Suppose we need the volume per atom of Fe2Ni3Pt3 (P4mm) to be 13.147 Å³, within 0.020 Å³. Calculations with MACE-MPA-0 in MACE tell us which biaxial strain in the (001) plane achieves this. Calculations are available only at the following settings: -1.5, -0.75, 0, +0.75 and +1.5 %.

The search opens with a run at +0.75 %, which gives 13.307 Å³.

With the result too high, we can rely on a simple physical fact: stretching a crystal usually gives it more volume. The setting that this suggests next is -0.75 %, and it gives 13.143 Å³.

This is close enough to 13.147 Å³ to end the search, which took two runs in total.

If exactly 13.147 Å³ is wanted, interpolation between the runs suggests about -0.713 %.